### A target Debye temperature among crystals of four elements

We search 11 crystals of four elements for a Debye temperature of 222.31 K, with a tolerance of 10.00 K. Candidates are calculated one by one using PET-OMAD-S in UPET. Known values of the mean nearest-neighbour distance from earlier calculations are given for all candidates in the table below.

```
candidate	mean nearest-neighbour distance (Å)
InBAsP (Pmm2)	2.18
HfNb5C3N3 (Cm)	2.18
Ga5InSbAs5 (P3m1)	2.47
Ta2Nb2VN5 (C2/m)	2.13
Cs2Au2Br3Cl3 (Fmm2)	2.66
AlGa10SbP12 (P1)	2.37
Y4MgZnSe8 (F-43m)	2.61
TaVWN3 (Amm2)	2.14
CuAg2PS4 (I-4)	2.21
VW2CN2 (Amm2)	2.13
Ca2CdCuS4 (P4/mmm)	2.71
```

For crystals of four elements, earlier results link a larger mean nearest-neighbour distance to a lower Debye temperature in most cases. The choice of candidates follows this rule. For Ta2Nb2VN5, the first candidate, the calculation gives 502.48 K. The value is too high. Y4MgZnSe8, with a larger mean nearest-neighbour distance of 2.61 Å, comes next and gives 224.24 K. This crystal meets the target of 222.31 K, and the search stops here.